The target is a volume per atom of 15.557 Å³ for Al7InP4N4 (Cm), within 0.030 Å³, and the setting to find is the biaxial strain in the (010) plane. The runs used PET-MAD-S 1.6 in UPET 0.3.1. The setup allows runs at 0, +1, +2 and +3 % and at no other settings.

I started at 0 %, which gives 15.354 Å³. The value so far is too low. Since stretching a crystal usually gives it more volume, the next run was +2 %, which gave 15.746 Å³.

A straight line through the last two runs reaches the target at about +1.0 %. The nearest available setting is +1 %, which gives 15.549 Å³. That is within the tolerance of the target, so the search ends here.